**Screening crystals of space group Amm2 for a specified Fermi velocity**

Among 9 crystals of space group Amm2, a Fermi velocity of 2.851 ×10⁵ m/s, within 0.070 ×10⁵ m/s, is sought. Each candidate is calculated in turn with PBEsol in SIESTA. All calculations used structures relaxed earlier with r2SCAN. The mean atomic mass of each candidate is already known:

```
candidate  mean atomic mass (u)
ZrNbAu2                     145
VWB2                         64
VCrB2                        31
TiVB2                        30
ZrNbCu2                      78
VMoB2                        42
ZrNbAg2                     100
ZrNbZn2                      79
YNiC2                        43
```

Among crystals of space group Amm2, those with a higher mean atomic mass have mostly had a lower Fermi velocity in earlier results, and the search uses this.

For ZrNbAg2, the first candidate, the Fermi velocity is 3.092 ×10⁵ m/s. The value lies above the target, so ZrNbAu2 is chosen for its higher mean atomic mass, 145 u. It yields 2.786 ×10⁵ m/s. That is close enough to the target, and this crystal is the one looked for.